For ZrHf2Se6 (P-3m1), where does the density hit 6.54 g/cm³, to within 0.01 g/cm³, as we vary the biaxial strain in the (0001) plane? We find out with rev-vdW-DF2 in CP2K 2026.2. Keep in mind, though, that runs are possible at -0.8, 0, +0.8 and +1.6 % and nowhere in between.

The first run is at 0 %, and it comes out at 6.70 g/cm³. The value so far is too high, and since stretching a crystal usually lowers its density, the next setting to try is +0.8 %, which gives 6.62 g/cm³. From the last two runs, a straight line suggests about +1.60 %. So +1.6 % is next, being the nearest we have, and it comes out at 6.54 g/cm³. This lands close enough to 6.54 g/cm³, so we are done after three runs.